# Cr4AlCuS8 (F-43m): the maximum atomic spin moment as a function of the pressure

The aim is to find the pressure at which Cr4AlCuS8 (F-43m) has a maximum atomic spin moment of 3.26 μB, to within 0.01 μB. Each run uses PBEsol in CP2K. The geometries come from an earlier relaxation with PBE. Runs can be performed at 0, 3, 6, 9 and 12 GPa and at no other settings.

The first run, at 0 GPa, gives 3.30 μB.

A value too high at the extreme setting leaves settings on one side only. Of these, 3 GPa comes next. Its result is 3.26 μB. This meets the tolerance. The search is complete.